This search asks which pressure gives HgPI2N (Amm2) a mean nearest-neighbour distance of 2.2575 Å, within 0.0020 Å. The calculations are done with optB88-vdW in CP2K. Runs can be done at 0, 1, 2, 3 and 4 GPa, but not at any setting in between or beyond.

The first run, at 0 GPa, gives 2.2618 Å.

Physics helps here: pressure usually brings the atoms closer together. As the current value is too high, we move to 2 GPa. The result is 2.2488 Å.

A straight line through the last two runs reaches the target at about 0.7 GPa. The nearest available setting is 1 GPa, which gives 2.2538 Å.

The search ends without a match. The neighbouring settings 0 GPa and 1 GPa give results on either side of 2.2575 Å, and neither falls within the tolerance. Closest is 1 GPa, at 2.2538 Å. Drawing a straight line between them puts the target at roughly 0.5 GPa.